The task is to find the pressure at which AgCl (rock salt) has a volume per atom of 20.932 Å³, within 0.200 Å³. The calculations are carried out with PET-MAD-S 1.6 in UPET 0.3.1. The set of available settings is limited to 0, 2, 4, 6 and 8 GPa.

At 0 GPa, the first calculation gives 21.451 Å³.
Our value is too high. It is known that pressure lowers the volume per atom, so the search continues with 2 GPa. This gives 20.583 Å³.
Although 20.932 Å³ falls between the results for 0 GPa and 2 GPa, neither is close enough, and there is no setting between them to try. We therefore report 2 GPa, at 20.583 Å³, as the closest. Interpolating linearly between the two suggests the target would be reached at about 1.2 GPa.